The question is which pressure brings the lattice parameter b of SiCO4 (C2) to 4.90 Å, within 0.02 Å. Calculations with SevenNet-l3i5 in SevenNet answer it. The set of possible settings is limited to 0, 2.5, 5 and 7.5 GPa.

Starting at 0 GPa yields 5.27 Å. So far the result is too high. Since pressure usually shortens the lattice parameters, the next setting is 2.5 GPa. It gave 5.11 Å. Fitting a straight line to the last two points puts the target at about 5.8 GPa. The run at 5 GPa, the nearest option, gives 5.00 Å. A straight line through the last two runs reaches the target near 7.3 GPa. The nearest available setting is 7.5 GPa. It gives 4.91 Å. This is within the tolerance. The search ends.